The aim was a mean nearest-neighbour distance of 1.894 Å for AlGaO3 (R3c), within 0.001 Å, by adjusting the strain along [0001] under uniaxial stress. All runs were SevenNet-l3i5 calculations in SevenNet. I should mention that I'm limited to -3, -1.5, 0, +1.5 and +3 %, and runs at any other setting aren't possible.

A first calculation at -1.5 % came out at 1.897 Å.
Because stretching a crystal usually moves its atoms apart, a value that is too high tells you which side of the range to search. I therefore went to -3 % and got 1.894 Å.
That falls within the tolerance, so no further runs were needed.